## Finding the share of Cu replaced by Co that gives Cu (fcc) a chosen longitudinal speed of sound

We want the share of Cu replaced by Co at which Cu (fcc) has a longitudinal speed of sound of 5.043 km/s. A deviation of up to 0.040 km/s is acceptable. The calculations use PBE in VASP. Only the settings 0, 25, 50, 75 and 100 % are open to us.

We begin at 50 %. The result is 5.158 km/s. This value is too high. One run does not show which way to go. So a second run is made at 75 %, and it gives 5.732 km/s. We moved in the wrong direction. The next setting, 0 %, lies on the other side. The result is 4.862 km/s. A linear estimate from the last two runs points to about 16 %. The closest setting we can use is 25 %. The result there is 4.942 km/s. The target of 5.043 km/s is bracketed by 25 % and 50 %. There is no setting between these two. Neither result is within the tolerance. We report 25 % as closest, with 4.942 km/s. A straight line between the two results hits the target at roughly 37 %.

Below, each run appears once, in the order in which it was made.

```
share replaced (%)  longitudinal speed of sound (km/s)
50                                               5.158
75                                               5.732
0                                                4.862
25                                               4.942
```